Here, 15 crystals of space group R3m that contain carbon are candidates for a formation energy of 0.305 eV/atom, with a tolerance of 0.060 eV/atom. Their formation energies are calculated singly with PBE, run in Quantum ESPRESSO, until one fits.

Each candidate's volume per atom is known from earlier work of this kind and is shown in the following table.

```
candidate,volume per atom (Å³)
TiCrCN,9.33
TaNbCN,11.11
TaWSiC,13.66
SnGeSiC,19.00
Ti3Nb2C2N3,10.31
ZrHf3CN3,12.08
TiNbCN,10.50
TiSiC2,11.84
ZrWMoC2,12.93
GeSn2C,22.91
HfTi3WC5,10.69
HfTi3As3C,16.13
Si6SnC,19.04
TaSiGeC,16.97
Hf3V2CN4,10.81
```

In crystals of space group R3m that contain carbon, as earlier calculations show, a larger volume per atom mostly coincides with a higher formation energy. The search takes this tendency as its guide. For HfTi3WC5, the first crystal examined, the result is -0.736 eV/atom. The last result lies below the target, which points to a crystal with a larger volume per atom. TaSiGeC, at 16.97 Å³, produces 0.297 eV/atom. This crystal is therefore the one sought, and the search ends here.